**Which of the crystals of space group P-6m2 has the wanted maximum zone-centre phonon frequency without LO shift**

Among 12 crystals of space group P-6m2, one with a maximum zone-centre phonon frequency without LO shift of 266.6 cm⁻¹, within 20.0 cm⁻¹, is sought. Calculations with PBE in SIESTA are run one candidate at a time. The volume per atom of every candidate is known from earlier calculations. We list them below.

```
candidate  volume per atom (Å³)
Y2MgS4                    28.30
VW2N3                      9.90
Y2MgTe4                   40.49
Ta2VN3                    10.29
Y2MgSe4                   32.43
CaAlSi                    22.39
BaPtSb                    30.42
BaHgBi                    36.44
TiNbSi2                   15.71
La2Co2I                   25.67
Li6CS                     12.65
NbAlW                     16.96
```

Earlier results for crystals of space group P-6m2 show a trend. Those with a larger volume per atom mostly have a lower maximum zone-centre phonon frequency without LO shift. We use this to guide the choice.

TiNbSi2 is the first candidate. It gives 410.4 cm⁻¹. Since the value is too high, we move to a larger volume per atom. The candidate is La2Co2I (25.67 Å³), which gives 257.6 cm⁻¹. This crystal is the one we looked for. The search ends here.